**Ca3H2I4 (I4/mmm): solving for the pressure at a wanted lattice parameter a**

For Ca3H2I4 (I4/mmm), I searched for the pressure that gives a lattice parameter a of 9.16 Å within 0.04 Å, using PBE in SIESTA 5.4.2. There are no runs outside 0, 1.5, 3 and 6 GPa, so intermediate settings cannot be checked.

At 6 GPa the result is 8.38 Å. Current result: too low. Pressure usually shortens the lattice parameters, so the correction points one way, and 1.5 GPa is the next run. It gives 8.86 Å. The last two runs, joined by a straight line, reach the target at roughly -1.3 GPa. At 0 GPa, the nearest possible setting, the result is 9.15 Å. This meets the target within the tolerance. Total: three runs.